## Target mean nearest-neighbour distance of CdCoSb2S2 (Pm): scan over biaxial strain in the (001) plane

Calculations with LDA in CP2K were run for CdCoSb2S2 (Pm) to find the biaxial strain in the (001) plane giving a mean nearest-neighbour distance of 2.3906 Å, within 0.0006 Å. The available settings were -3, -2, -1 and 0 %, and no runs were made at other values.

The first run, at −2 %, gave 2.3894 Å. The value at that point was too low. Since stretching a crystal usually moves its atoms apart, the next run used −1 %, which gave 2.3925 Å. No setting met the requirement. The neighbouring settings −2 % and −1 % gave results on either side of 2.3906 Å, and both were outside the tolerance. −2 % came closest, at 2.3894 Å, and linear interpolation placed the target at roughly −1.6 %.